Question: which of the 14 crystals of space group Fm-3m that contain tungsten has a density of 13.946 g/cm³, within 0.400 g/cm³? The density is calculated with PBEsol in VASP 6.6.1, one candidate at a time.

The table gives the known mean atomic mass of each candidate.

```json
[
  {"candidate": "Mg3WS6", "mean atomic mass (u)": 44.91},
  {"candidate": "NiWPb2O6", "mean atomic mass (u)": 75.29},
  {"candidate": "Li3WBr6", "mean atomic mass (u)": 68.41},
  {"candidate": "Rh7W", "mean atomic mass (u)": 113.03},
  {"candidate": "K2CuWF6", "mean atomic mass (u)": 43.96},
  {"candidate": "ZnWPb2O6", "mean atomic mass (u)": 75.96},
  {"candidate": "Ba2NiWSe6", "mean atomic mass (u)": 99.10},
  {"candidate": "CuW2O6", "mean atomic mass (u)": 58.58},
  {"candidate": "CoWPb2O6", "mean atomic mass (u)": 75.32},
  {"candidate": "Ba3WO6", "mean atomic mass (u)": 69.18},
  {"candidate": "Ca2ZnWO6", "mean atomic mass (u)": 42.54},
  {"candidate": "Cr3W", "mean atomic mass (u)": 84.96},
  {"candidate": "KW3", "mean atomic mass (u)": 147.65},
  {"candidate": "Li3WF6", "mean atomic mass (u)": 31.86}
]
```

Earlier results for crystals of space group Fm-3m that contain tungsten show that those with a higher mean atomic mass mostly have a higher density. This guides the choice among the candidates.

First, CuW2O6. Result: 7.774 g/cm³. Below the target, so the choice moves to a higher mean atomic mass. Rh7W (113.03 u) gives 13.691 g/cm³. The target is 13.946 g/cm³, and this crystal meets it. Total: two runs.